Screening zinc-doped crystals by substitution energy

Which of these 11 zinc-doped crystals reaches a substitution energy of 4.122 eV, within 0.200 eV? We find out by running r2SCAN in the unnamed code on one candidate after another. The table lists the distance to the site's neighbours of each candidate, as known from earlier calculations.

| candidate | crystal structure | defect | mean distance to neighbours (Å) |
|---|---|---|---|
| AlGa3As2P2 | Cm | Zn-doped, cell of 32 atoms | 2.384 |
| V3Cu2 | I4/mmm | Zn-doped, cell of 25 atoms | 2.719 |
| AlGaW2B2 | Amm2 | Zn-doped, cell of 30 atoms | 2.306 |
| GaAgSe2 | I-42d | Zn-doped, cell of 40 atoms | 2.442 |
| AlIn3N4 | Pm | Zn-doped, cell of 32 atoms | 2.086 |
| La3Co4Sn13 | Pm-3n | Zn-doped, cell of 40 atoms | 3.246 |
| Al3NiCuPt | R3m | Zn-doped, cell of 24 atoms | 2.693 |
| Ti2Al2NiCu2Ir | P-4m2 | Zn-doped, cell of 32 atoms | 2.600 |
| LiCl | rock salt | Zn-doped, cell of 54 atoms | 2.698 |
| Ac4LiHgGe2 | R-3m | Zn-doped, cell of 32 atoms | 3.287 |
| In4Co7Au | P2/m | Zn-doped, cell of 24 atoms | 2.764 |

We can use a trend from earlier results. For zinc-doped crystals, the substitution energy is mostly lower where the distance to the site's neighbours is larger.

Starting with Zn-doped Al3NiCuPt, we get 0.702 eV.

Too low, so we move to a smaller distance to the site's neighbours and try Zn-doped AlIn3N4 (2.086 Å), which gives 4.202 eV.

Close enough to 4.122 eV. This crystal is the one we were after.